### Adjustment of biaxial strain in the (0001) plane to meet a volume per atom specification for CaSc2Si2O8 (P-3c1)

This memo reports a search for the biaxial strain in the (0001) plane at which CaSc2Si2O8 (P-3c1) has a volume per atom of 14.841 Å³, to within 0.020 Å³. All runs use PBE in VASP 6.6.1. Runs are available only at -2.4, -1.6, -0.8 and 0 %.

Starting at 0 % yields 14.905 Å³. Current result: too high. It is known that stretching a crystal usually gives it more volume. That points to −1.6 %, which gives 14.686 Å³. Drawing a straight line through the last two results puts the target near −0.47 %. At −0.8 %, the nearest setting available, the result is 14.797 Å³. The search ends without a match. The target of 14.841 Å³ lies between the results for −0.8 % and 0 %, two neighbouring settings, but neither is within tolerance. The closest is −0.8 %, with 14.797 Å³. A straight line between the two results reaches the target at about −0.47 %.